At which share of Mn replaced by Re does the density of states near the Fermi level of Mn2Al (I4/mmm) come to 0.70 states/eV per atom, within 0.02 states/eV per atom? I answered this with r2SCAN calculations in the unnamed code. The settings are limited to 0, 25, 50, 75 and 100 %, so any run has to use one of them.

My first run was at 100 %. It gave 0.42 states/eV per atom.

The first run, made at the limit of the available settings, produced a value that was too low. All remaining candidates therefore lay on one side of it, and of these I took 75 %, which gave 0.52 states/eV per atom.

A linear estimate from the last two runs points to about 30 %. I used 25 %, the closest available setting, and it gave 0.69 states/eV per atom.

Since this lies within the tolerance, no further runs were needed. The search took three runs in total.